# Finding the thickness of a film with (100) faces that gives ThSO (P4/nmm) a chosen minimum direct gap

Using HSE06 in VASP, we look for the thickness of a film with (100) faces that brings the minimum direct gap of ThSO (P4/nmm) to 2.937 eV, within 0.090 eV. r2SCAN supplies the relaxed structures on which these calculations rest. Here the calculation accepts only a few settings, namely 3.9, 5.9, 7.9 and 9.8 Å.

We begin at 5.9 Å, which gives 3.506 eV. The value lies above the target. A single run gives no direction, so we add a second run at 7.9 Å, which gives 3.224 eV. The value approaches the target but does not reach it. At 9.8 Å, further along, we get 2.919 eV. The result matches 2.937 eV within the tolerance, which ends the search.